## Search for the share of N replaced by P at which AlBN2 (P-4m2) reaches a target density

This section describes a search for the share of N replaced by P that brings the density of AlBN2 (P-4m2) to 3.06 g/cm³, with a tolerance of 0.03 g/cm³. All runs use PBEsol in VASP. Only the settings 0, 25, 50, 75 and 100 % are available for runs.

Starting at 75 %, the first result is 2.83 g/cm³. Because a single run gives no indication of how the setting should be changed to raise the value, a second run is performed at 50 %. The result is 3.08 g/cm³. The target is thereby met within the tolerance, so no further runs are made. The setting at which exactly 3.06 g/cm³ would be reached is estimated at about 52.0 % by interpolating between the runs.